At which biaxial strain in the (001) plane does the volume per atom of EuTe (rock salt) reach 34.272 Å³, within 0.100 Å³? Calculations with PET-OMat-S in UPET 0.3.1 answer this. The possible settings are -3, -2, -1 and 0 %, and no others.

At 0 %, the starting value is 35.194 Å³. The current value is too high. Stretching a crystal usually gives it more volume, so −1 % is the next choice, and it gives 34.553 Å³.

Right direction, too short a step. Going on to −2 % gives 33.908 Å³. The target of 34.272 Å³ falls between the results for −2 % and −1 %, two adjacent settings, and neither result is within tolerance. So no setting fits. The closest is −1 % (34.553 Å³), and a straight line between the two meets the target at roughly −1.4 %.